Using LDA in VASP 6.6.1, we go through 8 crystals that contain germanium one by one, looking for a density of states near the Fermi level of 0.24 states/eV per atom within 0.02 states/eV per atom. The geometries come from an earlier relaxation with rVV10. The mean atomic mass of each candidate is known beforehand and is shown below.

```
candidate    structure  mean atomic mass (u)
Ge2C3             R-3m                    36
Sc2GeTe2Se2        R3m                    82
Ga2Ge2Te5        P-3m1                   103
GeSb2Se4          R-3m                    90
V2Ge2Te5         P-3m1                    98
Al2Ge2Se5        P-3m1                    66
CuGeO2          P4/nmm                    42
Al2Ge2S5         P-3m1                    40
```

Earlier results for crystals that contain germanium show that those with a higher mean atomic mass mostly have a higher density of states near the Fermi level, which helps choose where to look next. To start, we calculate Al2Ge2Se5 and get 0.04 states/eV per atom. Too low a value calls for a higher mean atomic mass. The candidate Sc2GeTe2Se2, with 82 u, is calculated next and gives 0.24 states/eV per atom. That fits the target of 0.24 states/eV per atom, so this crystal is the answer.